### Determination of the biaxial strain in the (0001) plane at which Al2Ga2In3As7 (R3m) attains a target mean nearest-neighbour distance

The question addressed was at which biaxial strain in the (0001) plane the mean nearest-neighbour distance of Al2Ga2In3As7 (R3m) attains 2.4911 Å, within 0.0007 Å. It was answered by PBEsol calculations performed with VASP 6.6.1. Runs are available at -1, -0.5, 0, +0.5 and +1 % only.

At 0 %, a value of 2.4975 Å was obtained in the first run.

A value that is too high has been obtained up to this point. Since stretching a crystal usually moves its atoms apart, the setting -0.5 % is selected next, and the result is 2.4941 Å.

A linear estimate from the two most recent runs gives about -0.94 %. Since -1 % is the nearest available setting, it was used. The result was 2.4907 Å.

The target of 2.4911 Å is thus met within the tolerance, and the search is ended after three runs.